**A crystal with the target minimum direct gap among crystals of space group Cm that contain phosphorus**

I looked for a crystal among 12 crystals of space group Cm that contain phosphorus with a minimum direct gap of 0.980 eV, within 0.060 eV, calculating the minimum direct gap for one candidate at a time with PBE in VASP. The crystal structures had been relaxed with PBEsol before these calculations.

The following table lists the mean atomic mass of each candidate, which was known before the search.

```
candidate      mean atomic mass (u)
Ga6SbAs3P2                       69
Al4SbAs2P                        51
AlGa2In3As3P3                    69
AlGa3P4                          45
Al5InP6                          36
AlGaIn3P5                        60
Ag2P2Te3S3                       76
B4PN3                            15
AlGa4InAs2P4                     58
AlGa7As5P3                       61
Al6SbAs3P2                       48
Al2Ga2As3P                       56
```

Earlier results for crystals of space group Cm that contain phosphorus show that those with a higher mean atomic mass mostly have a smaller minimum direct gap. I used this to guide the choice of the next candidate.

For the first candidate, AlGa2In3As3P3, the calculation gives 0.254 eV.

Since the result falls short of the target, the next candidate has a lower mean atomic mass. I took Al6SbAs3P2 (48 u) and obtained 1.099 eV.

From a linear estimate based on the last two results, the target corresponds to a mean atomic mass near 51 u. The closest remaining candidate is Al4SbAs2P, with 51 u. Its result is 1.022 eV.

With this result, the crystal meets the target value 0.980 eV, and no further candidates were needed.